For Al3GaB2P6 (Cm), the biaxial strain in the (100) plane is sought at which the density equals 2.899 g/cm³ to within 0.009 g/cm³. The runs are done with PBE in VASP 6.6.1. The available settings are limited to -4.5, -3, -1.5 and 0 %.

Starting at -3 % gives a value of 2.957 g/cm³. So far the value was too high. The next setting, -1.5 %, lies on the side indicated by the fact that stretching a crystal usually lowers its density. Its result was 2.895 g/cm³. The value is close enough to the target, so no further run is needed. The search took two runs. Interpolation between the results gives about -1.60 % for exactly 2.899 g/cm³.